### FeNi3 (Cu3Au type): adjusting the share of Ni replaced by Pd to set the mean nearest-neighbour distance

To find the share of Ni replaced by Pd at which FeNi3 (Cu3Au type) has a mean nearest-neighbour distance of 2.6362 Å (within 0.0100 Å), I ran EAM calculations in LAMMPS. Only 0, 16.7, 66.7, 83.3 and 100 % are available as settings for the runs.

A first calculation at 0 % returns 2.5038 Å. The opening run was at the limit of the settings and gave too low a value. All other settings are therefore on the same side, and 66.7 % came next. It returned 2.6409 Å. That result is within the tolerance of the target, which ends the search. Interpolated, the exact target of 2.6362 Å corresponds to about 64.4 %.